Runs with optB86b-vdW in VASP 6.6.1 were made to find the share of Te replaced by Se at which WTe2 (P6_3/mmc) had a mean nearest-neighbour distance of 2.611 Å, within 0.010 Å. The set of settings at which runs could be made was restricted to 0, 25, 50, 75 and 100 %.

The first run, at 0 %, gave 2.736 Å. A value that was too high came from the first run, which had used the setting at the end of the range. The search therefore continued with 50 % on the only side left, and this run gave 2.615 Å. With the result within the tolerance around the target of 2.611 Å, the search was complete after two runs.